### Finding the thickness of a film with (001) faces that gives CaSO4 (Cmcm) a desired band gap

For CaSO4 (Cmcm), the thickness of a film with (001) faces is sought at which its band gap comes to 5.597 eV, within 0.020 eV, by means of PBEsol calculations performed with GPAW 26.7.0. Calculations are available only at 3.5, 7, 10.5 and 14 Å, so the answer can be given only in terms of these settings.

Starting at 7 Å, the first run returns 5.527 eV. Since the result is too low and the direction of change is not yet known, a second run is carried out at 10.5 Å, which yields 5.556 eV. This is closer to the target but still short of it, and the search therefore continues in the same direction at 14 Å, which yields 5.597 eV. With this value inside the tolerance, the search is complete, having taken three runs in total.

The table below summarises these runs, each listed in its place in the sequence of the work.

```
thickness (Å)  band gap (eV)
7                      5.527
10.5                   5.556
14                     5.597
```